**SiSnC2 (P6_3mc): the strain along [0001] under uniaxial stress that gives a chosen maximum zone-centre phonon frequency without LO shift**

This search looks for the strain along [0001] under uniaxial stress that gives SiSnC2 (P6_3mc) a maximum zone-centre phonon frequency without LO shift of 869.81 cm⁻¹, within 1.00 cm⁻¹. All runs use PBE in the unnamed code. Calculations can be done for -1.5, -1, -0.5 and 0 % and for no other settings.

Starting point: -0.5 %. Result: 863.23 cm⁻¹.

The value lies below the target. A second run at -1 % should show the direction. It gives 870.20 cm⁻¹.

The target was 869.81 cm⁻¹. This result is within the tolerance. No further runs are needed.

Interpolation between the runs puts exactly 869.81 cm⁻¹ at about -0.972 %.